**Searching films that contain chromium for a crystal with the wanted density of states near the Fermi level**

Which of 11 films that contain chromium has a density of states near the Fermi level of 0.63 states/eV per atom, to within 0.02 states/eV per atom? I answer it with r2SCAN in the unnamed plane-wave code, one candidate after another.

The mean nearest-neighbour distance of each candidate is known from earlier calculations and appears in the table below.

```
candidate	crystal structure	film	mean nearest-neighbour distance (Å)
Cr2CuAg3O4(10-10)	–	10 Å, Cu at the surface	2.013
NaCr2Ag3O4(10-10)	–	10 Å, Na at the surface	2.035
VCrAs2(010)	Pmc2_1	12.3 Å	2.366
CrAl(101)	P4/nmm	10.6 Å	2.422
HfCr2(10-10)	P6_3/mmc	13.0 Å	2.533
Cr2Ag3AuO4(10-10)	–	10 Å, Au at the surface	2.039
Y4CrNi3(001)	–	11 Å, Cr at the surface	2.692
CrAg2O2(10-10)	P-3m1	7.6 Å	2.042
Ti2CrN3(001)	Immm	8.8 Å	2.035
Sr2CrO4(001)	I4/mmm	6.3 Å	2.114
Cr2N(10-10)	P-31m	8.2 Å	1.873
```

The choice follows a trend from earlier results for films that contain chromium: a larger mean nearest-neighbour distance mostly comes with a higher density of states near the Fermi level.

1. First comes Ti2CrN3(001). Its density of states near the Fermi level is 0.33 states/eV per atom.
2. The result falls short, so a crystal with a larger mean nearest-neighbour distance comes next. For VCrAs2(010) (2.366 Å) I get 0.62 states/eV per atom.

That is within the tolerance, so this is the crystal the search was for.